**Screening crystals of three elements by formation energy**

We search 12 crystals of three elements for one with a formation energy of -3.1418 eV/atom, within 0.1000 eV/atom. One candidate at a time is calculated with MACE-MPA-0 in MACE 0.3.16.

Before choosing, we collect what is already known. Earlier calculations provide the mean nearest-neighbour distance for each candidate:

| candidate | structure | mean nearest-neighbour distance (Å) |
|---|---|---|
| ZrSiO4 | I4_1/a | 1.75 |
| TiGaO3 | cubic perovskite | 2.12 |
| Al4CuIr | I422 | 2.57 |
| MgAl2Cu | Cmcm | 2.54 |
| AlCuAg2 | P3m1 | 2.64 |
| HfIrAs | half-Heusler | 2.65 |
| HfSiO4 | I4_1md | 1.82 |
| TaNbCo4 | P-6m2 | 2.51 |
| V12Ga3Si | Fm-3 | 2.38 |
| MgAl2Ga | I-4m2 | 2.93 |
| Zn3CdO4 | P-43m | 2.04 |
| Zr4Ti3N7 | C2/m | 2.18 |

The choice is guided by earlier results for crystals of three elements. In these, the crystals with a larger mean nearest-neighbour distance mostly also have a higher formation energy.

We start with V12Ga3Si, which gives -0.2618 eV/atom. The value exceeds the target, so a crystal with a smaller mean nearest-neighbour distance comes next. For ZrSiO4, with 1.75 Å, the result is -3.2025 eV/atom. The result lies within the tolerance around the target, which makes this crystal the answer to the search.